**A search over crystals of space group R-3m for a set density**

This example searches among 12 crystals of space group R-3m. The goal is a density of 10.736 g/cm³, within 0.400 g/cm³. Each run calculates one candidate with PBE in Quantum ESPRESSO.

For every candidate we already know the mean atomic mass. The table gives it.

\begin{tabular}{lr}
\hline
candidate & mean atomic mass (u) \\
\hline
Zr2Rh3Mo & 98 \\
MgSiAs2 & 51 \\
RbLaO2 & 64 \\
CuPt & 129 \\
Sc8AlGaN10 & 30 \\
KAsO2 & 37 \\
Hf4NbC5 & 87 \\
NbAlC2 & 36 \\
Nb2AgRu3 & 99 \\
TaNbC2 & 74 \\
PdPt4 & 177 \\
SnPb & 163 \\
\hline
\end{tabular}

To choose, we look at earlier results for crystals of space group R-3m. There, a higher density mostly goes with a higher mean atomic mass.

For PdPt4, the first candidate, we get 18.961 g/cm³. The value exceeds the target. Next is Hf4NbC5, with a lower mean atomic mass, namely 87 u. The calculation gives 11.704 g/cm³. A linear estimate from the last two results gives a mean atomic mass of about 75 u. Among the crystals left, TaNbC2 is nearest, at 74 u. There we get 10.994 g/cm³. Done. TaNbC2 gives 10.994 g/cm³, which meets the target of 10.736 g/cm³.